Crystals of space group P2_1/m: selection by volume per atom

The search covers 8 crystals of space group P2_1/m and seeks a volume per atom of 17.1 Å³, within 0.4 Å³. Each step is one PET-MAD-S 1.6 calculation in UPET.

Already known for every candidate is its mean atomic mass:

\begin{tabular}{lr}
\hline
candidate & mean atomic mass (u) \\
\hline
Zr2TiN3 & 45 \\
Rb2AgPO4 & 47 \\
Ta2Se3 & 120 \\
Ge2SiN4 & 33 \\
Ge2SnN4 & 46 \\
NaHO & 13 \\
NaMoO3F & 31 \\
Nb2Se3 & 85 \\
\hline
\end{tabular}

Guide: among crystals of space group P2_1/m, earlier results link a higher mean atomic mass with a larger volume per atom in most cases.

Starting with Ge2SiN4, the calculation gives 11.6 Å³. Too low, so next a crystal with a higher mean atomic mass: Nb2Se3, at 85 u. It gives 20.9 Å³. To lower the result, the next crystal has a lower mean atomic mass: Rb2AgPO4, 47 u, giving 16.6 Å³. All three runs are done, and none gives the wanted crystal. By the search rule and the results, its mean atomic mass should be between 47 u and 85 u, but no untried candidate falls there. The closest result was 16.6 Å³, for Rb2AgPO4.